Finding a crystal with a given effective hole mass among sheets that contain selenium

This search looks through 14 sheets that contain selenium for an effective hole mass of 2.978 mₑ, within 0.100 mₑ. I ran LDA calculations in GPAW for one candidate after another. Structural relaxation was done separately, with r2SCAN, before these runs.

The table below gives the band gap of each candidate, taken from earlier calculations.

```
candidate      band gap (eV)
Al8Te4Se3S             1.576
WMoSe4                 1.448
WMoSe2S2               1.556
VReSe4                 0.950
GeSn2Se3S3             0.670
ZrSn2Se3S3             0.316
AlGa3In4Se2S6          1.764
MoTeSe                 1.114
Al8Te4SeS3             1.265
ZrHfSn2Se8             0.550
HfSn2Se3S3             0.309
Al3GaIn4Se2S6          1.896
Mo2TeSe2S              1.344
Mo4Te3Se4S             1.237
```

I guide the choice by a trend seen in earlier results for sheets that contain selenium: those with a larger band gap mostly have a larger effective hole mass.

I started with ZrSn2Se3S3 and obtained 0.209 mₑ. The result is below the target. Next came Al8Te4Se3S, with a larger band gap of 1.576 eV, which gave 0.234 mₑ. Since the value falls short of the target, I took Al3GaIn4Se2S6, whose band gap is larger at 1.896 eV. The result was 2.935 mₑ. That matches the target of 2.978 mₑ within the tolerance, so this is the crystal I was after.